Using PBEsol in GPAW 26.7.0, we calculate the surface energy of 14 films with (11-20) faces one by one until one reaches 0.82 J/m² within 0.07 J/m².

From earlier calculations, the mean nearest-neighbour distance of each candidate is known:

```
candidate	crystal structure	film	mean nearest-neighbour distance (Å)
TaSi3C4(11-20)	P3m1	4.7 Å	1.85
SrAl2GaAs(11-20)	P3m1	8.5 Å	2.66
HfSiC2(11-20)	R3m	4.9 Å	1.93
AlGaSbAs(11-20)	P3m1	6.3 Å	2.50
InAuTe2(11-20)	P3m1	9.1 Å	2.73
Zn2TeSe(11-20)	P3m1	8.3 Å	2.44
SrZrBi2(11-20)	R-3m	8.6 Å	2.99
Cs2BrCl(11-20)	R-3m	5.0 Å	3.28
CaMgTe2(11-20)	P3m1	9.5 Å	2.81
MgGeSe3(11-20)	R3c	9.9 Å	2.44
AlAuTe2(11-20)	R3m	6.7 Å	2.61
Al2CO(11-20)	P-6m2	3.5 Å	1.91
GaBSbAs(11-20)	R3m	5.8 Å	2.20
Zn4Te2SeS(11-20)	P3m1	6.1 Å	2.41
```

Earlier results for films with (11-20) faces show that those with a larger mean nearest-neighbour distance mostly have a lower surface energy. This guides the choice of candidates. The first candidate is Cs2BrCl(11-20), and its surface energy comes out as 0.16 J/m². The value falls short, so we move to CaMgTe2(11-20), with a smaller mean nearest-neighbour distance of 2.81 Å. It returns 0.30 J/m². Too low. The next candidate, AlGaSbAs(11-20), has a smaller mean nearest-neighbour distance (2.50 Å) and yields 0.56 J/m². A linear estimate from the last two results suggests a mean nearest-neighbour distance of about 2.19 Å. Among those left, GaBSbAs(11-20) is nearest, at 2.20 Å. Its result is 0.85 J/m². The search therefore ends with this crystal after four runs.